Among 16 crystals that contain ruthenium, an elastic constant C44 of 95 GPa, within 4 GPa, is sought. Each candidate is calculated in turn with HSE06 in the unnamed plane-wave code. Earlier calculations provide the volume per atom listed below for each candidate.

```json
[
  {"candidate": "Ta2AlRu3", "structure": "P4/mmm", "volume per atom (Å³)": 14.77},
  {"candidate": "Ca2AlRuO6", "structure": "Fm-3m", "volume per atom (Å³)": 10.79},
  {"candidate": "RuGe2", "structure": "I4/mcm", "volume per atom (Å³)": 15.27},
  {"candidate": "AlRu3Mo2", "structure": "P4/mmm", "volume per atom (Å³)": 13.93},
  {"candidate": "Al4Co2AgRu", "structure": "I4/mmm", "volume per atom (Å³)": 12.74},
  {"candidate": "Al3Ni2Ru", "structure": "P4/mmm", "volume per atom (Å³)": 12.29},
  {"candidate": "NbRuGe", "structure": "P-6m2", "volume per atom (Å³)": 15.13},
  {"candidate": "Nb2Ru", "structure": "I4/mmm", "volume per atom (Å³)": 16.31},
  {"candidate": "NbRuMo2", "structure": "P4/mmm", "volume per atom (Å³)": 15.41},
  {"candidate": "TaRuGe", "structure": "P-6m2", "volume per atom (Å³)": 15.13},
  {"candidate": "RuMoGe", "structure": "P-6m2", "volume per atom (Å³)": 14.26},
  {"candidate": "NbRuMo2", "structure": "F-43m", "volume per atom (Å³)": 15.40},
  {"candidate": "RuSn2", "structure": "I4/mcm", "volume per atom (Å³)": 19.26},
  {"candidate": "Al4Co2CuRu", "structure": "I4/mmm", "volume per atom (Å³)": 12.12},
  {"candidate": "Al2Ru3Mo3", "structure": "R32", "volume per atom (Å³)": 14.24},
  {"candidate": "VRu3", "structure": "Cu3Au type", "volume per atom (Å³)": 13.19}
]
```

Among crystals that contain ruthenium, those with a larger volume per atom have mostly had a lower elastic constant C44 in earlier results, and the search uses this. Ta2AlRu3 is calculated first and gives 116 GPa. This is too high, so the next candidate has a larger volume per atom: NbRuMo2 (P4/mmm), with 15.41 Å³. It gives 96 GPa. That is close enough to the target, and this crystal is the one looked for.